Which of the films with (100) faces has the wanted work function?

The task is to find, among 16 films with (100) faces, one with a work function of 3.632 eV, within 0.060 eV. Candidates are calculated one after another with PBEsol in VASP. From earlier calculations we already know the mean nearest-neighbour distance of every candidate, as the following table shows.

<table>
<tr><th>candidate</th><th>crystal structure</th><th>film</th><th>mean nearest-neighbour distance (Å)</th></tr>
<tr><td>LaTe2(100)</td><td>Pma2</td><td>15.8 Å</td><td>3.170</td></tr>
<tr><td>RuS2(100)</td><td>Pnnm</td><td>6.8 Å</td><td>2.176</td></tr>
<tr><td>SnBi(100)</td><td>I-4m2</td><td>15.5 Å</td><td>3.120</td></tr>
<tr><td>CeAgSb2(100)</td><td>P4/nmm</td><td>4.4 Å</td><td>2.864</td></tr>
<tr><td>Al2CoNi(100)</td><td>Pmma</td><td>8.1 Å</td><td>2.410</td></tr>
<tr><td>Ag3Sn(100)</td><td>–</td><td>7 Å, Ag at the surface</td><td>2.912</td></tr>
<tr><td>Ge2Sn(100)</td><td>–</td><td>9 Å, Ge at the surface</td><td>2.877</td></tr>
<tr><td>VWN2(100)</td><td>Imm2</td><td>7.0 Å</td><td>2.038</td></tr>
<tr><td>NbPd3(100)</td><td>I4/mmm</td><td>7.8 Å</td><td>2.647</td></tr>
<tr><td>Fe2Ni3(100)</td><td>C2/m</td><td>7.2 Å</td><td>2.395</td></tr>
<tr><td>TiIrO4(100)</td><td>Cmmm</td><td>9.6 Å</td><td>1.926</td></tr>
<tr><td>MgFeF4(100)</td><td>Cmmm</td><td>13.4 Å</td><td>1.979</td></tr>
<tr><td>AlFe2B2(100)</td><td>Cmmm</td><td>7.2 Å</td><td>1.977</td></tr>
<tr><td>Ti3Al2Ga(100)</td><td>–</td><td>8 Å, Al at the surface</td><td>2.748</td></tr>
<tr><td>Y2AlSi2(100)</td><td>Immm</td><td>4.1 Å</td><td>2.653</td></tr>
<tr><td>Tl2NiSnTe4(100)</td><td>I-42m</td><td>8.4 Å</td><td>2.742</td></tr>
</table>

We can use a trend from earlier results for films with (100) faces: those with a larger mean nearest-neighbour distance mostly show a smaller work function.

The search begins with VWN2(100), for which the work function is 4.545 eV. The result lies above the target, so we pick Y2AlSi2(100), whose mean nearest-neighbour distance of 2.653 Å is larger. Its result is 3.603 eV. That is within the tolerance, so the search ends with this crystal.